The aim is to find the biaxial strain in the (0001) plane at which SnPbAs2 (R3m) attains an in-plane stress of 1.1 GPa (tolerance 0.1 GPa). Calculations with SevenNet-l3i5+D3(BJ) in SevenNet are used to answer this. The runs were restricted to -1.6, -0.8, +0.8 and +1.6 %, and no other settings can be evaluated.

The run at -1.6 % returns -1.1 GPa.

At this stage the result is too low. It is known that more stretching needs more tensile stress. The search therefore moves to +0.8 %, where the value is 0.5 GPa.

The straight line through the previous two results meets the target at about +1.70 %. Taking the nearest available setting, +1.6 %, the value obtained is 1.0 GPa.

This meets the target within the tolerance. The search concludes after three runs.